Density of K2PdF4 (I4/mmm) as a function of biaxial strain in the (001) plane

Target: a density of 3.537 g/cm³ for K2PdF4 (I4/mmm), within 0.006 g/cm³. Setting varied: biaxial strain in the (001) plane. Method: PBE in VASP. Values are available at -3, -2, -1 and 0 %. Other settings have no entries.

The first run, at 0 %, gives 3.457 g/cm³.

The value so far is too low. Since stretching a crystal usually lowers its density, the next run uses -2 %. It gives 3.539 g/cm³. The target is met within the tolerance. The search ends after two runs.